## Search across crystals that contain gallium for a given band gap

Among 13 crystals that contain gallium, we look for one whose band gap lies within 0.090 eV of 1.614 eV. The calculations use SIESTA at the vdW-DF2 level, one candidate at a time. Before these calculations, all structures had been relaxed with PBEsol. The candidates, with their known values of mean atomic mass, are as follows.

| candidate | mean atomic mass (u) |
|---|---|
| TiGa2Ag (P-6m2) | 74 |
| Al2GaBAs4 (P3m1) | 54 |
| Ga2TeS2 (I4_1md) | 66 |
| Al2GaInP4 (R3m) | 45 |
| GaN (wurtzite) | 42 |
| GaInSbAs (R3m) | 95 |
| YSc2Ga3N6 (C2) | 39 |
| GaAlN2 (P3m1) | 31 |
| Ga2O3 (C2/m) | 37 |
| Mn3Ga (Pm-3n) | 59 |
| GaP (zinc blende) | 50 |
| GaInSbP (Pmm2) | 84 |
| AlGaInN3 (P3m1) | 42 |

In earlier results for crystals that contain gallium, crystals whose mean atomic mass is higher mostly have a band gap that is smaller. This trend steers the search.

1. The search starts with AlGaInN3. Its band gap comes out at 1.055 eV.
2. As the value falls short of the target, a crystal with a lower mean atomic mass is chosen next. This is GaAlN2, at 31 u, and the result is 2.965 eV.
3. From the last two results, a linear estimate places the target at about 39 u in mean atomic mass. Among those left, YSc2Ga3N6 is nearest, with 39 u, and returns 1.552 eV.

With this result inside the tolerance, the crystal sought has been found.